Ga2HgSe4 (I-4): setting the in-plane stress by means of the biaxial strain in the (001) plane

A search was made for the biaxial strain in the (001) plane at which the in-plane stress of Ga2HgSe4 (I-4) equals -0.4 GPa to within 0.1 GPa, using r2SCAN as implemented in VASP 6.6.1. Calculations are available only at -2, -1, +1 and +2 %, so the search is confined to these settings.

At +2 %, the initial run yields 0.8 GPa. Because more stretching needs more tensile stress, a result that is too high points to the side of the range where +1 % lies, and the run at that setting gave 0.4 GPa.

Drawing a straight line through the last two points suggests a setting of about -1.0 %. The calculation at -1 %, the nearest possible value, gives -0.4 GPa. This lies within the tolerance, and the search ended there.